Using GPAW with WC, candidates from 12 crystals that contain niobium are calculated one by one until the density of states near the Fermi level matches 0.350 states/eV per atom within 0.040 states/eV per atom. The crystal structures were relaxed beforehand with PBE, a different method from the one used for these values. Each candidate's mean atomic mass is given below. It does not need to be calculated:

| candidate | structure | mean atomic mass (u) |
|---|---|---|
| Ca2NbFeO6 | Pmm2 | 32.49 |
| NbCo3 | P6_3/mmc | 67.43 |
| Nb3Si | Pm-3n | 76.70 |
| TaNbC2 | P-6m2 | 74.47 |
| NbSiC2 | P6_3mc | 36.25 |
| NbSeO | Cmmm | 62.63 |
| Ti2NbN3 | Immm | 38.44 |
| NbCrN | P4/nmm | 52.97 |
| Sr2TiNbO6 | P4/mmm | 41.20 |
| Sr2NbBiO6 | P4/mmm | 57.31 |
| Hf3NbN4 | P4/mmm | 85.55 |
| Nb3Sn | Pm-3n | 99.36 |

Among crystals that contain niobium, earlier results show that a higher mean atomic mass mostly goes with a higher density of states near the Fermi level. We use this to choose the next candidate.

1. First, Sr2TiNbO6 is calculated, giving 0.200 states/eV per atom.
2. Since the result is too low, we pick a crystal with a higher mean atomic mass, namely NbCrN (52.97 u), and get 0.386 states/eV per atom.

Here the search ends, since this is the crystal we wanted.